Among 13 crystals that contain bismuth, I want one whose formation energy is -2.118 eV/atom, within 0.100 eV/atom. I run r2SCAN in VASP 6.6.1, one candidate after another.

The mean nearest-neighbour distance of every candidate is already known from earlier calculations. I list them here.

| candidate | structure | mean nearest-neighbour distance (Å) |
|---|---|---|
| Bi2S3 | R-3m | 2.75 |
| GeBiSbTe4 | C2/m | 3.00 |
| Al4Bi2SbAs | P-42m | 2.59 |
| AlSn2BiO6 | Fm-3m | 2.10 |
| TaBi2PO8 | P2/c | 1.80 |
| LiBiO3 | R3c | 2.03 |
| ScBiO3 | P3m1 | 2.22 |
| BiSbSe4 | Cmcm | 2.53 |
| LaSc3Bi2O9 | Cm | 2.16 |
| LiAgBi2O6 | R3 | 2.13 |
| NaLiBi2Te4 | I-4m2 | 3.12 |
| Pt4Bi7Sb | R3 | 2.76 |
| Zn3Bi2 | Pn-3m | 2.81 |

Earlier results for crystals that contain bismuth show that those with a larger mean nearest-neighbour distance mostly have a higher formation energy. I use this to choose candidates.

The first calculation, for Bi2S3, gives 0.298 eV/atom. That is above the target. Next is TaBi2PO8, with a smaller mean nearest-neighbour distance of 1.80 Å. Result: -2.187 eV/atom. So this is the one, and I stop here.